## Screening crystals that contain tin for a target effective electron mass

To find a crystal among 12 crystals that contain tin with an effective electron mass of 0.288 mₑ, within 0.010 mₑ, the candidates were calculated one by one with TPSS, using VASP 6.6.1. The crystal structures had been relaxed with PBEsol before these calculations were made. Before the search, the band gap of every candidate was available from earlier work, and these values were tabulated as follows.

```
candidate	structure	band gap (eV)
BaSn2PbO6	P4/mmm	1.394
Zr3SnO8	R-3	3.498
Mg3Sn2O5	I4/mmm	1.140
Zr2GeSnO8	Cmm2	2.705
Mg2SnH2O5	Imm2	2.600
Mg2SiSnN4	I-4	2.141
ZrSnPb2O6	I4mm	2.388
SrCaSn2O6	P4/mmm	1.849
SnTeO4	Cmmm	0.645
HfSi2SnO8	Pm	2.518
ZrHfSn2Pb4O12	Amm2	2.396
Si5GeSn3C9	P31m	0.719
```

The choice was guided by earlier results for crystals that contain tin, in which a larger band gap mostly went with a larger effective electron mass. For the first candidate, Zr2GeSnO8, the calculation gave an effective electron mass of 0.605 mₑ. As the result lay above the target, Mg3Sn2O5 was taken next for its smaller band gap of 1.140 eV, and it gave 0.288 mₑ. This crystal met the target within the tolerance, which concluded the search after two runs.